Finding the strain along [100] under uniaxial stress that gives ScNbO4 (Cmmm) a chosen mean nearest-neighbour distance

Calculations with PBEsol in Quantum ESPRESSO 7.5 are used to find the strain along [100] under uniaxial stress at which the mean nearest-neighbour distance of ScNbO4 (Cmmm) comes to 1.992 Å, within 0.001 Å. Runs are possible at -1.6, -0.8, 0, +0.8 and +1.6 %, and not at any setting in between.

Starting at +1.6 %, the calculation gives 2.003 Å. It is known that stretching a crystal usually moves its atoms apart. As the value obtained so far is too high, the search moves to 0 %, and the result there is 1.992 Å. Since this falls within the tolerance, the search is complete after two runs.